This section searches for the biaxial strain in the (0001) plane that brings the volume per atom of LaYGeI2 (R3m) to 35.043 Å³, within 0.080 Å³. All runs use PBE+D3(BJ) in VASP. We can only run the calculations at 0, +1, +2 and +3 %.

We begin with a run at 0 %, which gives 34.006 Å³. The current value is too low, and stretching a crystal usually gives it more volume. The next setting is therefore +1 %. It returns 34.438 Å³. Drawing a straight line through the last two results, we place the target at about +2.4 %. At +2 %, the nearest setting we can use, the result is 34.871 Å³. We are moving the right way but have not yet reached the target, so we continue to +3 % and obtain 35.292 Å³. The search ends here without a setting that works. Between +2 % and +3 % the result crosses 35.043 Å³, but both values fall outside the tolerance. Of the two, +2 % comes closest with 34.871 Å³. A straight line between them hits the target at roughly +2.4 %.